Minimum direct gap of Li8S3O (Pm-3m) as a function of biaxial strain in the (001) plane

The biaxial strain in the (001) plane at which the minimum direct gap of Li8S3O (Pm-3m) equals 2.800 eV, to within 0.005 eV, is found by calculations in VASP with PBEsol. Admissible settings: 0, +0.75, +1.5 and +2.25 %. No intermediate values can be computed.

Starting at 0 % gives 2.905 eV. The first run lies at a limit of the range, and its result is too high. Only one direction is left. The run at +0.75 % gives 2.870 eV.

The linear estimate from the last two runs is about +2.25 %. The next run is at the nearest setting, +2.25 %, and gives 2.802 eV. The result lies within the tolerance, and the search stops here, after three runs.

For reference, the runs are tabulated here in the order in which they were carried out.

| strain (%) | minimum direct gap (eV) |
|---|---|
| 0 | 2.905 |
| 0.75 | 2.870 |
| 2.25 | 2.802 |